## Biaxial strain in the (0001) plane as a control on the in-plane stress of Ga4InSb5 (R3m)

Using PET-OMat-S in UPET, we look for the biaxial strain in the (0001) plane that brings the in-plane stress of Ga4InSb5 (R3m) to -0.829 GPa, within 0.200 GPa. We treat the settings as a discrete list: -2, -1, +1 and +2 %. A run at any value outside this list is not possible.

At +1 %, our first run yields 0.856 GPa.

The value so far is too high. Since more stretching needs more tensile stress, we move to -1 %, which gives -0.961 GPa.

The result matches -0.829 GPa within the tolerance, which ends the search.